Which strain along [11-20] under uniaxial stress gives TiSiC2 (P3m1) a volume per atom of 11.75 Å³, to within 0.01 Å³? Calculations with r2SCAN in GPAW are used to find out. Consider only 0, +0.75, +1.5 and +2.25 %, since runs at any other setting are not possible here.

The run at 0 % returns 11.69 Å³. The current result is too low. It is known that stretching a crystal usually gives it more volume. The search therefore moves to +1.5 %, which gives 11.75 Å³. The value is accepted. In total, two runs were made.